Which share of Ta replaced by Hf brings Ta6In5 (P6_3/mmc) to the set density of states near the Fermi level

This search looks for the share of Ta replaced by Hf that brings the density of states near the Fermi level of Ta6In5 (P6_3/mmc) to 0.569 states/eV per atom, within 0.020 states/eV per atom, using r2SCAN in the unnamed plane-wave code. Structures were relaxed beforehand with PBE. We can run at 0, 25, 66.7, 75 and 100 %, nothing in between.

First run at 66.7 % gives 0.759 states/eV per atom. That is too high, and one run does not show which way to go, so a second run is made at 100 %. It gives 0.844 states/eV per atom. The last change moved away from the target, so 25 %, on the other side, is next and gives 0.578 states/eV per atom. This is within the tolerance, so the search ends.